The question considered here is which biaxial strain in the (10-10) plane brings the mean nearest-neighbour distance of Si4Ge (R3m) to 2.3783 Å, to within 0.0020 Å. It is answered by calculations in LAMMPS with Tersoff. Runs were possible at -1, 0, +1 and +2 % only, and the discussion below is confined to these settings.

As a starting point, the calculation at -1 % gives 2.3474 Å. At 0 %, the calculation gives 2.3607 Å. This setting was selected because the preceding value was too low and because stretching a crystal usually moves its atoms apart.

Drawing a straight line through the two most recent results, the target would be met at approximately +1.3 %. The calculation is therefore made at +1 %, the nearest available setting, and gives 2.3707 Å. A straight line through the last two results reaches the target at about +1.8 %. The nearest available setting is +2 %, which gives 2.3775 Å. This is sufficiently close to the target value of 2.3783 Å, and the search ends here.